# GaS (P6_3/mmc): finding the right biaxial strain in the (0001) plane for a target volume per atom

At which biaxial strain in the (0001) plane does the volume per atom of GaS (P6_3/mmc) come to 21.281 Å³, give or take 0.070 Å³? We answer this with PBE+D3(BJ) runs in GPAW 26.7.0. The available settings are limited to -1.5, 0, +1.5 and +3 %, and the answer must be sought among these.

Starting point +3 %, result 22.688 Å³. 0 % is the next setting to try, since the current value is too high and stretching a crystal usually gives it more volume. It comes out at 21.760 Å³.

A straight line through the last two runs hits the target at about -1.5 %. The nearest available setting is -1.5 %, which gives 21.277 Å³. Close enough to 21.281 Å³, so we're done.